**On the strain along [001] under uniaxial stress required for a given minimum direct gap of BiSbTeSe2 (C2/m)**

This section seeks the strain along [001] under uniaxial stress that brings the minimum direct gap of BiSbTeSe2 (C2/m) to 0.19 eV within 0.01 eV, using a series of revPBE+D3(BJ) calculations in SIESTA 5.4.2. The crystal structures had been relaxed beforehand with PBE+D3(BJ). The set of settings at which calculations were possible is limited to -3, -2, -1 and 0 %.

The search begins at 0 %, where the value obtained is 0.33 eV. A value that is too high at an extreme setting leaves only one direction open. Accordingly, -2 % was examined next, and it gave 0.26 eV. The change was in the right direction but insufficient. Continuing in the same direction, a calculation at -3 % gives 0.19 eV. With this result inside the tolerance, the search is complete after three runs.